### Adjustment of the uniaxial stress of Mg4HfSiO8 (C2/m) by strain along [010] under uniaxial stress

The question addressed here is what strain along [010] under uniaxial stress gives Mg4HfSiO8 (C2/m) a uniaxial stress of -1.88 GPa, within 0.30 GPa. It is answered by a sequence of PBE calculations in VASP. Calculations are available only at the following settings: -2, -1, +1 and +2 %.

The search begins at +2 %, where the result is 3.24 GPa. So far the result is too high. It is known that more stretching needs more tensile stress. The search therefore moves to -1 %, which yields -1.72 GPa. This is close enough to the target of -1.88 GPa to satisfy the tolerance. The search therefore ends, having required two runs.